## A crystal of required volume per atom, sought among crystals that contain cobalt

This entry seeks a crystal with a volume per atom of 11.579 Å³, within 0.200 Å³, among 14 crystals that contain cobalt. Each candidate is calculated in turn with PET-OMat-S, using UPET 0.3.1.

The mean atomic mass of each candidate is already known and is listed below.

```
candidate            mean atomic mass (u)
Nb3Co12W (P4/mmm)                   73.11
Co3CuAg2Sn2 (Pmm2)                  86.69
Ti2AlCo2Ir (Amm2)                   72.13
Al3CoNi2 (P2_1/m)                   42.88
Co3NiPd2O6 (C2/m)                   45.36
CaCo2SnO6 (R32)                     37.26
Co2NiCuPt2 (Pmn2_1)                105.04
FeCoNiCu (Pmn2_1)                   59.25
Fe2Co2Ni (C2/m)                     57.65
Al3Co2Ag (P4/mmm)                   51.11
SrCoAgAs2 (P4/nmm)                  80.85
NbCoMo (Ima2)                       82.60
ZnCo3NiCu3 (P-6m2)                  61.44
Co4Rh (R-3m)                        67.73
```

The choice is guided by earlier results for crystals that contain cobalt, in which a higher mean atomic mass is mostly accompanied by a larger volume per atom. The first calculation, for NbCoMo, yields 14.832 Å³. The result exceeds the target. The next candidate is therefore Fe2Co2Ni, whose mean atomic mass is lower at 57.65 u, and it yields 11.209 Å³. The straight line through the two most recent results meets the target at a mean atomic mass of about 60.20 u. Nearest of the rest is FeCoNiCu, at 59.25 u, with a result of 11.272 Å³. The result falls short of the target. The next candidate is therefore ZnCo3NiCu3, whose mean atomic mass is higher at 61.44 u, and it yields 11.530 Å³. This crystal meets the target within the tolerance and is the one sought, found after four runs.